Candidates from a set of 8 crystals that contain magnesium are calculated in turn, with RPBE in ABINIT, until one has a band gap within 0.100 eV of 1.396 eV. The crystal structures were relaxed beforehand with PBEsol.

The table gives the known mean atomic mass for every candidate.

| candidate | mean atomic mass (u) |
|---|---|
| MgSiP2 (I-42d) | 28.58 |
| Mg2SiO4 (spinel) | 20.10 |
| MgBi (WC type) | 116.64 |
| MgSc4ZnS8 (F-43m) | 37.57 |
| MgZnSi2N4 (Pc) | 25.24 |
| Mg2SiS4 (spinel) | 29.28 |
| Mg2ZnCdO4 (P4/mmm) | 36.30 |
| MgCd3TeSe3 (P3m1) | 90.76 |

Among crystals that contain magnesium, a higher mean atomic mass has mostly gone with a smaller band gap in earlier results. The choice of candidates follows this.

1. The first candidate is Mg2SiO4. Its band gap comes out as 5.209 eV.
2. The value lies above the target. Next comes MgCd3TeSe3, which has a higher mean atomic mass, namely 90.76 u, and gives 0.885 eV.
3. This is too low, so a crystal with a lower mean atomic mass is next: MgSc4ZnS8, with 37.57 u. It gives 1.100 eV.
4. Since the value is too low, the search moves to a lower mean atomic mass. Mg2SiS4, with 29.28 u, gives 1.306 eV.

This crystal is the one sought, and the search ends.